## Band gap of Cu2O (Pn-3m) as a function of biaxial strain in the (001) plane

This section describes a search for the biaxial strain in the (001) plane that brings the band gap of Cu2O (Pn-3m) to 0.510 eV, within 0.006 eV. All runs use PBE in FLEUR. The crystal structures used in these calculations had previously been relaxed with PBEsol. Runs can be carried out at 0, +0.8, +1.6 and +2.4 % only.

At 0 %, the starting point, the calculation returns 0.553 eV. With the first run placed at the limit of the range and its value above the target, the choice of direction is fixed. The workflow proceeds to +0.8 %, for which the result is 0.513 eV. This is sufficiently close to 0.510 eV, and the search concludes at this point.